For LiSbTe2 (P-3m1), the task is to find the strain along [0001] under uniaxial stress at which the volume per atom comes to 27.09 Å³, give or take 0.03 Å³. The runs were done with PBEsol in VASP. Since the calculations can only be done at -3, -2, -1 and 0 %, the question really comes down to which of these settings gets closest.

The first run, at 0 %, gives 27.44 Å³.

The current result is too high, and stretching a crystal usually gives it more volume. Putting those two together, the next setting to try was −1 %. It gave 27.30 Å³.

That step went the right way but not far enough, so the next run is at −2 %, further on. It gives 27.16 Å³.

The value moved toward the target, though not far enough. Going further, to −3 %, gives 27.03 Å³.

Between −3 % and −2 % there is no setting left to try, and neither result is within the tolerance of the target. The target, 27.09 Å³, lies between them. The nearest result is that of −3 %, 27.03 Å³, and a linear interpolation puts the crossing at about −2.5 %.

So you can follow the steps, I have put all the runs in a table in the order they were made.

```
strain (%)  volume per atom (Å³)
0                          27.44
−1                         27.30
−2                         27.16
−3                         27.03
```